Finding a target minimum direct gap among crystals of four elements

I tried to identify which of 16 crystals of four elements has a minimum direct gap matching 2.705 eV within 0.200 eV. For this I ran evGW@r2SCAN calculations in VASP, one candidate at a time. For the geometry of each crystal I used structures relaxed earlier with PBEsol. I started from the known mean atomic mass of the candidates, listed below.

| candidate | structure | mean atomic mass (u) |
|---|---|---|
| LiIn3Sb2Te2 | P-4m2 | 106.3 |
| Al3In2As4P | Imm2 | 64.1 |
| Mg2ZnHgTe4 | Cm | 103.1 |
| ZrSnPb2O6 | Pmm2 | 72.0 |
| InCd2AgSe4 | I-42m | 95.4 |
| NaInCd2Se4 | I-42m | 84.8 |
| HgPbSeS | P3m1 | 129.7 |
| Be2Cd3Se4S | I-4m2 | 70.3 |
| ZnHgSeS | P3m1 | 94.3 |
| Sr2ZrSnO6 | Pmm2 | 48.1 |
| YAl2InN4 | P3m1 | 39.2 |
| Mg2ZnCdTe4 | Cm | 92.1 |
| ZrWMoO8 | Cm | 45.4 |
| Mg2ZnPbTe4 | Cm | 103.9 |
| MgCdTeSe | P3m1 | 85.8 |
| Zr2HfTiO8 | C222 | 44.7 |

Earlier results for crystals of four elements show that those with a higher mean atomic mass mostly have a smaller minimum direct gap. I used this to guide my choice. My first calculation was for ZrWMoO8, with a result of 5.520 eV. Because the result was too high, I looked for a higher mean atomic mass and chose MgCdTeSe at 85.8 u. I got 2.534 eV. I took this crystal as the answer, having made two runs.